The search covers 9 crystals of three elements. The target is a density of 6.908 g/cm³ with a tolerance of 0.100 g/cm³, and each candidate is calculated singly with r2SCAN+rVV10 in the unnamed code.

The mean atomic mass is already known for every candidate. The table below lists it.

```
candidate         structure  mean atomic mass (u)
AgHgF3     cubic perovskite                    73
AlGa2P3                Cmmm                    43
InAlSb2            P6_3/mmc                    96
LaTlO2               P4/nmm                    94
ZrSi2Sb4               I422                    91
Cs2TlF3               P-6m2                    88
Ti2SiN4                C2/m                    26
SiGeS4                 Cmmm                    38
GeSb2Te4               P2/m                   118
```

For crystals of three elements, those with a higher mean atomic mass have mostly shown a higher density in earlier results. The choice of the next candidate follows this pattern.

The search starts with Ti2SiN4, which gives 4.257 g/cm³.

The result is below the target. Moving to a higher mean atomic mass leads to AgHgF3, whose mean atomic mass is 73 u. The calculation gives 6.963 g/cm³.

This is the crystal that was looked for. No further candidate needs to be examined.